This search looks for the pressure that gives TiSi2GeO8 (P-1) a minimum direct gap of 1.649 eV. The tolerance is 0.005 eV. Each run uses PBEsol in CP2K 2026.2. Only 0, 4, 8, 12 and 16 GPa can be used. Other settings are not available for runs.

The first run is at 0 GPa. It gives 1.639 eV. Run one sat at the edge of the available settings. It came out too low. The remaining candidates all lie on one side. Next is 8 GPa. Its value is 1.672 eV.

A linear estimate from the last two runs points to about 2.4 GPa. The closest setting that can be used is 4 GPa. The result there is 1.652 eV. This is within the tolerance. The search ends.

All runs are collected below. The order is the order of calculation.

| pressure (GPa) | minimum direct gap (eV) |
|---|---|
| 0 | 1.639 |
| 8 | 1.672 |
| 4 | 1.652 |